Which of 12 crystals of space group P3m1 has a minimum direct gap of 0.344 eV, within 0.080 eV? The minimum direct gap is calculated for one candidate at a time with PBE in FLEUR MaX-R8.1. For each candidate, the table gives the known mean atomic mass.

```
candidate  mean atomic mass (u)
Al2GaP3                      36
CdPbSeS                     108
YAlInN3                      45
InAgPCl                      72
LiYTeSe                      76
YScO3                        36
LaLuS3                       82
Ga3AsP2                      58
Cd2HgSeS2                    95
Cd4Te3Se                    114
Mg2PBr                       40
Al3As2P                      44
```

Guiding the choice is a trend seen in earlier results for crystals of space group P3m1: a higher mean atomic mass mostly goes with a smaller minimum direct gap.

The search begins with Mg2PBr, which gives 1.852 eV.

This is too high, so a crystal with a higher mean atomic mass comes next: LaLuS3, whose mean atomic mass is 82 u. It gives 2.320 eV.

With LaLuS3, the result moved away from the target, so factors other than the mean atomic mass play a part. The search goes on. The next candidate, Cd4Te3Se, has a higher mean atomic mass (114 u), as the last result was too high. It gives 0.320 eV.

That is close enough to 0.344 eV, so the search stops after three runs.